**A worked example: biaxial strain in the (0001) plane and the mean nearest-neighbour distance of GaBN2 (P3m1)**

Our question: at what biaxial strain in the (0001) plane does the mean nearest-neighbour distance of GaBN2 (P3m1) reach 1.664 Å, within 0.001 Å? We answer it with r2SCAN calculations in VASP 6.6.1. The available settings are -0.8, 0, +0.8 and +1.6 %. No values in between can be computed here.

We start at 0 %. The result is 1.668 Å. We are too high at the moment. Recall that stretching a crystal usually moves its atoms apart. This points us to -0.8 %, which gives 1.664 Å. That is within the tolerance, so the search ends.